Screening crystals that contain molybdenum by elastic constant C11

Our target is an elastic constant C11 of 542.40 GPa, within 9.00 GPa, among 15 crystals that contain molybdenum. The elastic constant C11 is calculated one crystal at a time with PET-OMAD-S in UPET 0.3.1.

From earlier calculations we already know the formation energy of each candidate:

```json
[
  {"candidate": "V2Mo", "structure": "cubic Laves", "formation energy (eV/atom)": 0.0002},
  {"candidate": "Al2W5Mo", "structure": "P-4m2", "formation energy (eV/atom)": -0.0703},
  {"candidate": "NbMo3", "structure": "R-3m", "formation energy (eV/atom)": -0.0561},
  {"candidate": "MoB", "structure": "I4_1/amd", "formation energy (eV/atom)": -0.5574},
  {"candidate": "ZrHf3Mo8", "structure": "R3m", "formation energy (eV/atom)": -0.1506},
  {"candidate": "Mo2Si5C7", "structure": "R3m", "formation energy (eV/atom)": 0.0004},
  {"candidate": "AlRh2Mo", "structure": "P4/mmm", "formation energy (eV/atom)": -0.6087},
  {"candidate": "Hf4Ta5MoSi6", "structure": "P3", "formation energy (eV/atom)": -0.6651},
  {"candidate": "TiMo3CN3", "structure": "P3m1", "formation energy (eV/atom)": -0.8131},
  {"candidate": "AlRu2Mo", "structure": "Heusler", "formation energy (eV/atom)": -0.3094},
  {"candidate": "HfMoCN", "structure": "P-3m1", "formation energy (eV/atom)": -0.5958},
  {"candidate": "AlMoN2", "structure": "R-3m", "formation energy (eV/atom)": -0.9040},
  {"candidate": "TaMoCN", "structure": "R3m", "formation energy (eV/atom)": -0.5918},
  {"candidate": "Ti2Ru3Mo", "structure": "P4/mmm", "formation energy (eV/atom)": -0.4188},
  {"candidate": "MoN", "structure": "WC type", "formation energy (eV/atom)": -0.5331}
]
```

We can use a trend from earlier results. For crystals that contain molybdenum, the elastic constant C11 is mostly lower where the formation energy is higher.

Our first calculation, for TaMoCN, gives 467.78 GPa. Too low, so we move to a lower formation energy and try AlMoN2 (-0.9040 eV/atom), which gives 577.99 GPa. The last two results, joined by a straight line, suggest a formation energy of about -0.8032 eV/atom. Nearest among the rest is TiMo3CN3 with -0.8131 eV/atom, and it comes out at 543.45 GPa. Close enough to 542.40 GPa. This crystal is the one we were after.